The question was at which biaxial strain in the (10-10) plane the volume per atom of ScFe2 (P6_3/mmc) reaches 13.11 Å³, within 0.03 Å³. We answered it with PBEsol calculations in VASP. Calculations could be set up at -3, -2, -1 and 0 % and at no other settings.

The first run, at −2 %, gave 12.96 Å³. Because stretching a crystal usually gives it more volume and the last result was too low, the next setting followed directly: −1 %. Its run gave 13.13 Å³. The value was within the tolerance, so we stopped after two runs.